At which strain along [110] under uniaxial stress does the volume per atom of Si2GeC (P-4m2) reach 14.87 Å³? We allow a tolerance of 0.01 Å³ and find the answer with LDA calculations in VASP. Before we look for an answer, keep in mind that calculations can only be run at a fixed set of settings, namely -1.6, -0.8, 0, +0.8 and +1.6 %.

As a starting point we choose +0.8 %, and the calculation gives 14.82 Å³. At this point the result is too low. Here a basic fact helps us: stretching a crystal usually gives it more volume. Following it, we choose +1.6 % for the next run and obtain 14.87 Å³. Because this is within the tolerance, the search is finished after two runs.